For Zn3WN4 (Pmn2_1), I searched for the biaxial strain in the (100) plane that gives a mean nearest-neighbour distance of 1.923 Å within 0.001 Å, using PBEsol in VASP. The setting can only take the values -3.6, -2.4, -1.2 and 0 %.

The initial calculation at −2.4 % gives 1.918 Å. The value so far is too low. Since stretching a crystal usually moves its atoms apart, the next setting to try is −1.2 %, which gives 1.923 Å. That is close enough to 1.923 Å to be within the tolerance, so no further runs are needed.